## Finding the pressure that gives PbSe (rock salt) a desired volume per atom

At which pressure does the volume per atom of PbSe (rock salt) come to 29.124 Å³, within 0.200 Å³? We settle this by calculations with SCAN in GPAW 26.7.0. Calculations are available only at the following settings: 0, 2, 4, 6 and 8 GPa.

We begin at 2 GPa and obtain 28.109 Å³. The value so far is too low. Since pressure lowers the volume per atom, the next setting to try is 0 GPa, which gives 29.133 Å³. That is close enough to the target of 29.124 Å³, and the search stops.